The target is a minimum direct gap of 1.84 eV (within 0.01 eV) for Sc2Al2In3N7 (R3m). Calculations with PBEsol in Quantum ESPRESSO locate the required strain along [0001] under uniaxial stress. Within this study, simulations are restricted to 0, +0.5, +1 and +1.5 %.

Initially, at 0 %, the value is 2.00 eV. An initial calculation at the limit of the range gave a value above the target. Only settings in one direction are therefore left, and +1 % follows with 1.89 eV. A straight line through the last two runs reaches the target near +1.45 %. The nearest available setting, +1.5 %, gives 1.84 eV. Since this matches the target of 1.84 eV within the tolerance, no further runs are needed.

All runs described above are listed below in the order in which they were performed.

```
strain (%)  minimum direct gap (eV)
0                              2.00
1                              1.89
1.5                            1.84
```